For FeCoNi2 (P4mm), the strain along [001] under uniaxial stress is varied until the calculated uniaxial stress equals −1.090 GPa within 0.100 GPa. All runs use EAM in LAMMPS. Calculations are available only at the settings -2, -1, +1 and +2 %.

The first run, at −1 %, gives −0.630 GPa.

The value so far is too high. Since more stretching needs more tensile stress, the next run used −2 %, which gave −1.134 GPa.

This meets the target of −1.090 GPa within the tolerance, and the search concludes after two runs.

Interpolation between the runs suggests that −1.090 GPa is reached precisely at about −1.91 %.